# Which of the crystals of space group R3m comes closest to a target elastic constant C12?

We look for a crystal with an elastic constant C12 of 21.17 GPa, give or take 5.00 GPa, among 14 crystals of space group R3m. The calculations use PET-OMat-S in UPET 0.3.1 and are done for one candidate at a time.

Earlier calculations give the mean nearest-neighbour distance of each candidate, listed in the table below.

```
candidate     mean nearest-neighbour distance (Å)
CdZnS2                                      2.411
Be3PbSe2S2                                  2.266
Al3Ga2Sb3As2                                2.577
HfTaSiC                                     2.344
ZrTi2Nb2N5                                  2.189
Ga3In2Sb5                                   2.728
Li2V3MnO8                                   1.974
ZnPbS2                                      2.489
Ti4AlCN4                                    2.113
Cd5Hg2S7                                    2.574
NiAgAsBr                                    2.522
Sc4GaN5                                     2.071
Li3Nb2Ir3B                                  2.184
GeSe                                        2.664
```

We can be guided by a trend seen before in crystals of space group R3m: those with a larger mean nearest-neighbour distance mostly have a lower elastic constant C12.

Our first choice is ZnPbS2, which gives 29.57 GPa.

Since the value is too high, we look for a larger mean nearest-neighbour distance. NiAgAsBr, at 2.522 Å, gives 36.57 GPa.

The value for NiAgAsBr is further from the target than before. This shows that the mean nearest-neighbour distance alone does not fix the result, and the search continues. We are above the target, so we move to Al3Ga2Sb3As2, with a larger mean nearest-neighbour distance of 2.577 Å. Its result is 30.99 GPa.

Drawing a straight line through the last two points, we expect the target near a mean nearest-neighbour distance of 2.674 Å. The closest remaining candidate is GeSe, at 2.664 Å, which yields 22.39 GPa.

That matches the target of 21.17 GPa, and the search is complete.